The question here is at which biaxial strain in the (001) plane the strain normal to the plane of ZrTi6N7 (C2/m) reaches −1.06 %, within 0.10 %. We answer it with PBEsol calculations in Quantum ESPRESSO. You can choose from -1.6, -0.8, +0.8 and +1.6 %. Other settings cannot be run.

At −1.6 %, the first calculation comes out at 1.08 %. So far the value is too high, and a crystal that is stretched in a plane usually gets thinner across it. That points to −0.8 % as the next setting, and it gives 0.53 %. A linear estimate from the last two runs suggests +1.51 %. The nearest setting on offer is +1.6 %, and it gives −1.02 %. The run at +1.6 % gives −1.02 %, which is close enough to −1.06 %. That completes the search in three runs.

Every run so far appears in the table below, in the order in which it was made.

| strain (%) | normal strain (%) |
|---|---|
| −1.6 | 1.08 |
| −0.8 | 0.53 |
| 1.6 | −1.02 |